The question is which of 11 crystals of space group C2/m has a mean nearest-neighbour distance of 2.74 Å, within 0.03 Å. It is answered by calculating the mean nearest-neighbour distance of the candidates one by one, with PBE in VASP 6.6.1. The following table lists the mean atomic mass of each candidate, which is already known.

```
candidate   mean atomic mass (u)
NbWSi4                      64.8
FeCo3                       58.2
Mg2Cd3O5                    46.6
ZrHf5C6                     88.0
ZrHfN2                      74.4
Si4Sn                       46.2
HfNbRu2O8                   50.1
Nb2Mo3                      94.7
MnPt3O8                     64.0
Li2Al3CuO6                  21.2
NaLiSc2O4                   23.0
```

Among crystals of space group C2/m, a higher mean atomic mass has mostly been found together with a larger mean nearest-neighbour distance in earlier results. The search is guided by this rule. To begin with, the mean nearest-neighbour distance of Mg2Cd3O5 is calculated. It is 2.19 Å. This result is too low, so a crystal with a higher mean atomic mass is chosen next: Nb2Mo3, whose mean atomic mass is 94.7 u. It gives 2.76 Å. With this crystal the target is reached, so no further candidates need to be calculated.